The task was to find the biaxial strain in the (001) plane that brought the strain normal to the plane of GaInAsP (Pmm2) to −0.71 %, within 0.10 %. Each run was a PBE calculation done in VASP 6.6.1. We restricted ourselves to -1.5, -0.75, +0.75 and +1.5 %, because no calculations could be carried out at any other setting.

We began with a run at −0.75 %, which gave 0.70 %.
At this point the value was too high. We knew that a crystal that is stretched in a plane usually gets thinner across it, so we chose +0.75 % as the next setting, on the side that this pointed to. It gave −0.71 %.
This met the target of −0.71 % within the tolerance, so we stopped.